At which biaxial strain in the (0001) plane does B5As2P3 (R3m) reach a mean nearest-neighbour distance of 1.984 Å, within 0.001 Å? We settle this with SCAN calculations done in VASP. The calculations can be done at 0, +1, +2 and +3 % and at no other settings.

At 0 %, the starting point, the result is 1.978 Å.

Our current value was too low. Physics helps here: stretching a crystal usually moves its atoms apart. That fixes the side of the next setting, +1 %, and the run there gave 1.984 Å. That result falls inside the tolerance, and the search ends after two runs.